This search determines the biaxial strain in the (001) plane that gives HfIr3 (Cu3Au type) a maximum zone-centre phonon frequency without LO shift of 183.5 cm⁻¹ within 0.8 cm⁻¹. Each run is a PET-OMAD-S calculation in UPET 0.3.1. The available settings are limited to -1.2, 0, +1.2 and +2.4 %.

A first run at 0 % yields 176.6 cm⁻¹. The result lies below the target. With only one run the trend is unknown, so +2.4 % is tried next and gives 167.8 cm⁻¹. The linear estimate from the last two runs is about −1.9 %. The closest setting that can be run is −1.2 %, and it gives 184.0 cm⁻¹. The result lies close enough to the target of 183.5 cm⁻¹, so no further run is needed.

The table below lists all runs described above in the order they were performed.

```
strain (%)  max. phonon at Γ, no LO shift (cm⁻¹)
0                                          176.6
2.4                                        167.8
−1.2                                       184.0
```